Suppose we need the density of AsF5 (I4/m) to be 3.81 g/cm³, within 0.02 g/cm³. We find the pressure that achieves this by calculating with SevenNet-l3i5+D3(BJ) in SevenNet at one setting after another. The calculations can only be run at the following settings: 0, 0.5, 1, 1.5 and 2 GPa.

Our first calculation is at 0 GPa. The result is 3.36 g/cm³. The result so far is too low. Since pressure raises the density, the next setting should lie on the side that corrects this, so we ran 0.5 GPa, which gave 3.51 g/cm³. A linear estimate from the last two runs puts the target at roughly 1.50 GPa. The nearest setting available is 1.5 GPa, and the run there yields 3.73 g/cm³. The last two runs define a straight line, and it meets the target at about 1.86 GPa. Since 2 GPa is the nearest setting we can use, we run there and find 3.82 g/cm³. That is close enough to the target of 3.81 g/cm³, and no further runs were needed. In total the search took four runs.